**Screening of point defects in crystals that contain tin for a target substitution energy**

Among 10 point defects in crystals that contain tin, a crystal with a substitution energy of 0.960 eV, within 0.200 eV, is sought. Candidates are calculated one after the other with PBE in Quantum ESPRESSO.

The following table lists the change in volume per atom of the candidates, taken from earlier calculations.

| candidate | crystal structure | defect | change in volume (%) |
|---|---|---|---|
| Cd2SnO4 | Imma | N-doped, cell of 28 atoms | 0.254 |
| HfGe2SnO8 | I-4 | Al-doped, cell of 48 atoms | -0.009 |
| SnO2 | P4_2/mnm | In-doped, cell of 24 atoms | 1.674 |
| InCo3SnS2 | R-3m | Al-doped, cell of 28 atoms | -1.558 |
| CaSnO3 | cubic perovskite | K-doped, cell of 40 atoms | 0.648 |
| Sn5Se3S2 | C2/m | As-doped, cell of 30 atoms | -0.247 |
| Cu2ZnSnS4 | I-4 | V-doped, cell of 32 atoms | -1.986 |
| CdSnS3 | R-3 | In-doped, cell of 30 atoms | 0.903 |
| SnAs | rock salt | Ge-doped, cell of 32 atoms | -0.158 |
| Si5Sn | P3m1 | P-doped, cell of 24 atoms | -0.515 |

In choosing candidates, use is made of earlier results for point defects in crystals that contain tin, in which a higher substitution energy was mostly found where the change in volume per atom was larger.

1. A first calculation was made for Al-doped InCo3SnS2, giving -0.077 eV.
2. Since the result was too low, As-doped Sn5Se3S2 was chosen next for its larger change in volume per atom of -0.247 %. A value of 0.992 eV was obtained.

With this result, the crystal sought is identified, and the search is stopped.